Biaxial strain in the (100) plane required for a target minimum direct gap in CaCdF4 (P4/mmm)

This entry documents a search for the biaxial strain in the (100) plane at which CaCdF4 (P4/mmm) attains a minimum direct gap of 4.219 eV (tolerance 0.006 eV), using PBE in GPAW. Results exist for the settings -1.6, -0.8, 0, +0.8 and +1.6 % only. Intermediate settings were not computed.

The run at 0 %, the first of the series, gives 4.256 eV.

The value is higher than required. A second run, at −1.6 %, is needed to see which way it changes, and it gives 4.300 eV.

A linear estimate from the last two results places the target near +1.35 %. The closest setting, +1.6 %, gives 4.173 eV.

From the last two points, a linear estimate puts the target at roughly +0.44 %. The nearest setting is +0.8 %, where the result is 4.215 eV.

The search therefore ends, having required four runs in total.